# The surface energy as a search criterion across films with (010) faces that contain carbon

Target: a surface energy of 0.89 J/m², within 0.07 J/m². Candidates: 9 films with (010) faces that contain carbon. Method: PBEsol in GPAW, one candidate per run.

The mean nearest-neighbour distance of the candidates, from earlier calculations, is listed below.

| candidate | crystal structure | film | mean nearest-neighbour distance (Å) |
|---|---|---|---|
| LiC(010) | Immm | 16.9 Å | 1.7202 |
| Ti2CN(010) | Cmmm | 10.6 Å | 2.0623 |
| TaNbCS(010) | Imm2 | 7.9 Å | 2.2510 |
| Hf2TaC3(010) | Immm | 9.1 Å | 2.2079 |
| TiTaNbC3(010) | Imm2 | 6.6 Å | 2.1313 |
| Ta2VC3(010) | Immm | 8.7 Å | 2.0800 |
| ZrHf2WC4(010) | C2/m | 8.0 Å | 2.1434 |
| ZrHfC2(010) | Pmmn | 9.3 Å | 2.2687 |
| Pt2GeCO2(010) | Pc | 5.4 Å | 1.6757 |

The choice follows a trend from earlier results for films with (010) faces that contain carbon: where the mean nearest-neighbour distance is larger, the surface energy is mostly higher.

We start with ZrHfC2(010). It gives 1.92 J/m².

Since the value is too high, we try Ta2VC3(010). Its mean nearest-neighbour distance of 2.0800 Å is smaller. The result is 1.67 J/m².

Too high, so a crystal with a smaller mean nearest-neighbour distance is tried: LiC(010), at 1.7202 Å, which gives 0.93 J/m².

This is the crystal sought. In total, three runs were made.